I look for an effective electron mass of 0.314 mₑ, within 0.020 mₑ, among 13 crystals that contain phosphorus. The calculations are done with r2SCAN+rVV10 in the unnamed plane-wave code, one crystal at a time.

Here is the band gap of each candidate, as found in earlier calculations.

```
candidate   structure  band gap (eV)
Zn2SiSnP4         I-4          1.427
AlGa4In3P8         Pm          1.590
YGaP2            P3m1          1.062
In6SbAs2P3       P31m          0.306
AgPN2           I-42d          2.363
SiPbP2            R3m          0.513
AlInP2            R3m          1.503
Al4SbAsP2       I-42m          1.196
NaMnPO4          Pnma          2.864
In3As2P          Imm2          0.413
ScPbPCl2        P-6m2          1.133
Al3B5P2N6        P3m1          0.359
GaBP2           P-6m2          0.719
```

For crystals that contain phosphorus, I know from earlier results that the effective electron mass mostly rises with the band gap. Where I need a larger effective electron mass, I pick a candidate whose band gap is larger.

For GaBP2, the first candidate, I find 0.352 mₑ.

Too high, then. I move to SiPbP2, whose band gap is smaller at 0.513 eV, and get 0.326 mₑ.

That is within the tolerance, so this is the crystal I was looking for.